## Finding a target maximum zone-centre phonon frequency without LO shift among crystals of three elements

We search 9 crystals of three elements for a maximum zone-centre phonon frequency without LO shift of 224 cm⁻¹, within 6 cm⁻¹. The calculations use PET-OMat-S in UPET 0.3.1. One candidate is done at a time. Below is the volume per atom for each candidate, taken from earlier calculations.

```
candidate,volume per atom (Å³)
TiAl10W (P312),15.78
Co2NiRu3 (P-3m1),12.43
TaWSe8 (P422),22.73
Ta3Mn3Sb2 (Pmm2),16.85
CoHS2 (Cmcm),14.01
LuInCo2 (Pmma),17.25
Ti2CuW (P4/mmm),15.43
LaGa3Rh (I4mm),20.21
In8Sb5As3 (Pm),33.84
```

In crystals of three elements, the maximum zone-centre phonon frequency without LO shift is mostly lower where the volume per atom is larger. Earlier results show this, and we use it to choose. The search begins with CoHS2, whose maximum zone-centre phonon frequency without LO shift is 1119 cm⁻¹. The last result is too high. So a crystal with a larger volume per atom is next: In8Sb5As3, with 33.84 Å³. It gives 196 cm⁻¹. Since the result is too low, the next candidate has a smaller volume per atom. This is TaWSe8, with 22.73 Å³. Its result: 223 cm⁻¹. The tolerance is met, so this is the crystal we wanted.